The task is to find out at which strain along [11-20] under uniaxial stress the density of Ga2InN3 (P6_3mc) equals 6.427 g/cm³, within 0.004 g/cm³, using calculations with PBEsol in VASP 6.6.1. One practical point before we go on: calculations can be done only at 0, +1, +2 and +3 %.

At +3 %, the first calculation gives 6.372 g/cm³. Our result is too low, so we need to move the setting. We know that stretching a crystal usually lowers its density. That points us to +1 %, which gives 6.428 g/cm³. Good, that lies within the tolerance of the target value. The search ends here.